The task is to find, among 11 crystals of four elements, a crystal with a band gap of 2.6 eV, within 0.2 eV. Each candidate is calculated in turn with LDA in CP2K 2026.2. Structural relaxation was done in a separate step with PBEsol, ahead of these calculations.

Here are the candidates together with their known mean atomic mass.

| candidate | structure | mean atomic mass (u) |
|---|---|---|
| Mg2SiGeO6 | R3 | 24.53 |
| Zn2Al3GaO8 | Cm | 29.24 |
| YSc2AlO6 | R3 | 30.18 |
| AlGa2BP4 | P3m1 | 37.64 |
| SiGeSnO6 | P1 | 35.05 |
| AlGaBi2O6 | R3 | 61.07 |
| MnCd2Te2Se | Imm2 | 102.32 |
| Mg2Zn9SnO12 | P31m | 39.49 |
| K2BrClO6 | R3m | 28.95 |
| Sc2Al2InN5 | R-3m | 32.87 |
| CoNi3Si2Ge2 | P4mm | 54.56 |

For crystals of four elements, earlier results suggest a simple guide: a higher mean atomic mass usually comes with a smaller band gap.

Our first calculation is for MnCd2Te2Se, and it gives a band gap of 0.3 eV. Too low. We move to AlGaBi2O6, whose mean atomic mass is lower at 61.07 u, and get 2.7 eV. This crystal is the one we were looking for, and the search stops here.